The task is to find the pressure at which Ni (fcc) has a lattice parameter a of 3.4765 Å, to within 0.0030 Å. The calculations use SevenNet-0 in SevenNet 0.13.0. Only the settings 0, 3, 6 and 12 GPa are available for runs.

The search begins at 0 GPa, with a result of 3.5046 Å. So far the result is too high. We know that pressure usually shortens the lattice parameters. This points to 3 GPa as the next setting, which gives 3.4895 Å. The linear estimate from the last two runs is about 5.6 GPa. We use the closest setting, 6 GPa, and get 3.4751 Å. This falls within the tolerance. The search is complete after three runs.